Calculations with PBEsol in CP2K 2026.2 determine the pressure at which the band gap of Hf2SnO6 (P-3m1) comes to 2.732 eV, within 0.020 eV. Settings other than 0, 2.5, 5, 7.5 and 10 GPa are not available.

First run: 10 GPa, with 2.971 eV. Since the first run, at an extreme setting, came out too high, only the settings on one side remain. Setting 7.5 GPa follows and gives 2.882 eV. A linear estimate from the last two runs puts the target near 3.3 GPa. The closest setting available is 2.5 GPa, which gives 2.692 eV. The target lies between the results at 2.5 GPa and 7.5 GPa, so the next run is at 5 GPa, between them. It gives 2.789 eV. No setting meets the tolerance. The target 2.732 eV lies between the results for 2.5 GPa and 5 GPa, but neither is close enough. The nearest is 2.5 GPa, with 2.692 eV. Linear interpolation reaches the target at about 3.5 GPa.